Finding the strain along [100] under uniaxial stress that gives Sn3Pb4Te7 (C2/m) a chosen density

The task is to find the strain along [100] under uniaxial stress that brings the density of Sn3Pb4Te7 (C2/m) to 7.160 g/cm³, within 0.009 g/cm³. Each run is a MACE-MPA-0 calculation in MACE. Only the settings 0, +1, +2 and +3 % are open to us.

We begin at 0 %. The result is 7.188 g/cm³. So far the value is too high. We know that stretching a crystal usually lowers its density. The search therefore moves to +2 %. The result is 7.097 g/cm³.

A straight line through the last two runs reaches the target at about +0.6 %. The nearest available setting is +1 %. It gives 7.143 g/cm³. The search ends without a match. Settings 0 % and +1 % sit next to each other. Their results enclose 7.160 g/cm³. Neither is close enough. The best run is +1 %, giving 7.143 g/cm³. A linear estimate places the target at about +0.6 %.